For Ge2SiN4 (I-42d), we look for the biaxial strain in the (001) plane at which the in-plane stress equals −5.21 GPa within 0.60 GPa. Each run uses PBE in VASP. We can run the calculation only at -2, -1, +1 and +2 %.

The first run, at +1 %, gives 2.82 GPa.
The value so far is too high. Since more stretching needs more tensile stress, the next run moves to −2 %, which gives −5.39 GPa.
With this value inside the tolerance, the search stops. It takes two runs in all.
An interpolation between the runs puts the exact value of −5.21 GPa near −1.93 %.